Calculations with PBEsol in GPAW are used to find out at which share of Hg replaced by Zn the lattice parameter a of HgTe (zinc blende) equals 6.274 Å, within 0.020 Å. Only the following settings are available for runs: 0, 25, 50, 75 and 100 %.

Starting at 100 %, we find 6.054 Å.

An initial calculation at the limit of the range gave a value below the target. Only settings in one direction are therefore left, and 50 % follows with 6.278 Å.

We have reached the target of 6.274 Å within the tolerance, which ends the search.

If we interpolate between the runs, we find that 6.274 Å itself would be reached near 50.9 %.